Which of 13 films with (11-20) faces has a surface energy of 2.715 J/m², within 0.090 J/m²? I calculate the surface energy candidate by candidate with PBEsol in VASP. From earlier calculations I already have the mean nearest-neighbour distance for every candidate:

| candidate | crystal structure | film | mean nearest-neighbour distance (Å) |
|---|---|---|---|
| HfTiC(11-20) | R3m | 4.8 Å | 2.07 |
| InAgSe2(11-20) | R-3m | 9.9 Å | 2.69 |
| HfBe2(11-20) | P6/mmm | 5.7 Å | 2.31 |
| Si3C(11-20) | R3m | 4.9 Å | 1.98 |
| Al3GaSb4(11-20) | R3m | 10.9 Å | 2.65 |
| YZnPO(11-20) | R-3m | 7.7 Å | 2.25 |
| InAgO2(11-20) | R-3m | 6.6 Å | 2.06 |
| SrZn2Sb2(11-20) | P-3m1 | 4.5 Å | 2.76 |
| AgAuI2(11-20) | R3m | 4.6 Å | 2.67 |
| GaInTe2(11-20) | R-3m | 6.4 Å | 2.81 |
| NiPt(11-20) | R-3m | 6.7 Å | 2.51 |
| Ti2TaW3(11-20) | P3m1 | 9.0 Å | 2.64 |
| Sc2Ni2SnTe(11-20) | R3m | 6.4 Å | 2.54 |

Guide for the search: among films with (11-20) faces, earlier results show that a larger mean nearest-neighbour distance mostly comes with a lower surface energy. Run 1: GaInTe2(11-20), with a surface energy of 0.405 J/m². Too low. The next candidate has a smaller mean nearest-neighbour distance: HfTiC(11-20) (2.07 Å). The result is 2.999 J/m². Since the result exceeds the target, I choose HfBe2(11-20), with a larger mean nearest-neighbour distance of 2.31 Å. It yields 2.701 J/m². This crystal is the one I was looking for, so the search ends here.